### Finding the pressure at which NaN3 (C2/m) has a given lattice parameter c

Find the pressure for which the lattice parameter c of NaN3 (C2/m) equals 5.042 Å, within 0.010 Å. The calculations use PET-OMat-S and run in UPET 0.3.1. The allowed settings are 0, 1.5, 3, 4.5 and 6 GPa. We cannot run a calculation at any other setting.

First, a run at 4.5 GPa. This gives 5.076 Å.

The value so far is too high. We know that pressure usually shortens the lattice parameters. So the next setting is 6 GPa, on the side this points to. It gives 5.020 Å.

The settings 4.5 GPa and 6 GPa are neighbours. The target 5.042 Å lies between their results, but neither result is within the tolerance. The closest is 6 GPa, with 5.020 Å. A straight line between the two results reaches the target at about 5.4 GPa.